Which of 12 crystals that contain gallium has a maximum zone-centre phonon frequency without LO shift of 242 cm⁻¹, to within 10 cm⁻¹? The maximum zone-centre phonon frequency without LO shift is obtained candidate by candidate from LDA calculations in VASP 6.6.1.

Each candidate's mean nearest-neighbour distance has been determined in earlier calculations. The values are as follows.

| candidate | structure | mean nearest-neighbour distance (Å) |
|---|---|---|
| GaAlAs2 | P-4m2 | 2.44 |
| Al2GaP3 | P3m1 | 2.35 |
| Ga4AsP3 | P-4m2 | 2.35 |
| Ga2S3 | Imm2 | 2.23 |
| YAlGa2N4 | P2/m | 2.07 |
| AlGa2N3 | P-3m1 | 2.06 |
| GaIn2As3 | I-4m2 | 2.53 |
| LuGaO3 | R3c | 1.97 |
| AlGa4In3As8 | R3m | 2.46 |
| Sc2GaN3 | I4/mmm | 2.14 |
| Al3GaSbAs3 | Cm | 2.46 |
| AlGaSbP | P3m1 | 2.42 |

Earlier calculations on crystals that contain gallium indicate that mean nearest-neighbour distance and maximum zone-centre phonon frequency without LO shift mostly move in opposite directions: a larger mean nearest-neighbour distance usually accompanies a lower maximum zone-centre phonon frequency without LO shift. The candidates are chosen accordingly. For the first candidate, Ga4AsP3, the calculation gives 379 cm⁻¹. As the result exceeds the target, the next candidate has a larger mean nearest-neighbour distance. This is GaIn2As3, at 2.53 Å, which gives 244 cm⁻¹. This crystal is therefore the one sought, and the search ends.